## Selection of crystals that contain chlorine by band gap

Among 11 crystals that contain chlorine, one is sought whose band gap equals 2.0 eV to within 0.2 eV. Candidates are calculated in turn with LDA, using FLEUR. These calculations start from structures that had been relaxed with PBEsol.

The following table gives the mean atomic mass of every candidate, which is available beforehand:

```
candidate	mean atomic mass (u)
BiCl3 (ReO3 type)	78.8
RbLaAsCl (R3m)	83.7
PbCl2 (rutile)	92.7
Cs2NaGaCl6 (R-3m)	57.1
Cu2BrCl (Pmc2_1)	60.6
Na4Br3Cl (Pm-3m)	45.9
LaCl3 (P6_3/m)	61.3
Li3BrCl2 (I4/mmm)	28.6
GdCl3 (P6_3/m)	65.9
LiCl (rock salt)	21.2
PbCl2 (Pnma)	92.7
```

Earlier results for crystals that contain chlorine show that those with a higher mean atomic mass mostly have a smaller band gap. This guides the choice of candidates.

For RbLaAsCl, the first candidate, the calculation yields 1.6 eV. As the result falls short of the target, the next candidate should have a lower mean atomic mass. BiCl3, with 78.8 u, gives 1.0 eV. This runs counter to the guiding tendency: BiCl3 is further from the target than before. The mean atomic mass accounts for the result only in part, and the search continues. As the result falls short of the target, the next candidate should have a lower mean atomic mass. GdCl3, with 65.9 u, gives 2.0 eV. Its value lies within the tolerance, and this crystal is accordingly the one that was sought. The search required three runs.